The biaxial strain in the (010) plane is sought at which GaIn4Sb2As3 (Cm) has a density of 5.94 g/cm³ (tolerance 0.01 g/cm³). Runs are done with PET-OMAD-S+D3(BJ) in UPET 0.3.1. The available settings are limited to -1.6, -0.8, 0, +0.8 and +1.6 %, and no runs are possible in between.

A first run at +0.8 % gives a value of 5.78 g/cm³.
The result so far is too low, and stretching a crystal usually lowers its density. On that basis the search continues with 0 %, which returns 5.84 g/cm³.
A straight line through the last two runs reaches the target at about -1.33 %. The nearest available setting, -1.6 %, gives 5.94 g/cm³.
This agrees with the target within tolerance, which ends the search.